Using the unnamed code with PBE+D3(BJ), we search for the share of S replaced by Se giving HfS2 (CdI2 type) a lattice parameter a of 3.6203 Å, within 0.0050 Å. Any run has to use one of 0, 12.5, 50, 75 and 100 %.

First, at 50 %: 3.6603 Å.

Too high so far. To find the right direction, a second run at 12.5 % is made, giving 3.6199 Å. That is close enough to the target of 3.6203 Å, and the search stops here.